## The minimum direct gap of crystals of space group I-4m2 that contain nitrogen and the search for a given value

Among 10 crystals of space group I-4m2 that contain nitrogen, I looked for one with a minimum direct gap of 0.76 eV, within 0.07 eV, calculating the minimum direct gap with PBEsol in VASP for one candidate at a time.

Earlier calculations provide the formation energy for all of the candidates, which I list here.

```json
[
  {"candidate": "Al2Ga5InN8", "formation energy (eV/atom)": -0.731},
  {"candidate": "Sc5In2N7", "formation energy (eV/atom)": -1.232},
  {"candidate": "Mg4PNCl2", "formation energy (eV/atom)": -1.038},
  {"candidate": "Mg4SbNCl2", "formation energy (eV/atom)": -0.862},
  {"candidate": "AlGa2P2N", "formation energy (eV/atom)": -0.338},
  {"candidate": "Ga5In2N7", "formation energy (eV/atom)": -0.413},
  {"candidate": "Mg4AsNCl2", "formation energy (eV/atom)": -1.006},
  {"candidate": "HfBN2Cl", "formation energy (eV/atom)": -1.255},
  {"candidate": "AlSnBrN2", "formation energy (eV/atom)": -0.250},
  {"candidate": "ScAl2N3", "formation energy (eV/atom)": -1.494}
]
```

The search was guided by a trend seen in earlier results for crystals of space group I-4m2 that contain nitrogen, namely that a higher formation energy mostly comes with a smaller minimum direct gap.

I began with Mg4AsNCl2, whose minimum direct gap came out as 1.37 eV.

To bring the value down, the next crystal needed a higher formation energy. I took Al2Ga5InN8, with -0.731 eV/atom, and the result was 1.72 eV.

The value for Al2Ga5InN8 departed from the target rather than approaching it. The formation energy therefore cannot be all that matters, but the search continued. To bring the value down, the next crystal needed a higher formation energy. I took AlSnBrN2, with -0.250 eV/atom, and the result was 0.34 eV.

On a straight line through the two latest results, the target corresponds to a formation energy of about -0.396 eV/atom. Among the remaining crystals, Ga5In2N7 is closest at -0.413 eV/atom. It gave 0.74 eV.

This is the crystal I was looking for, so the search ends here.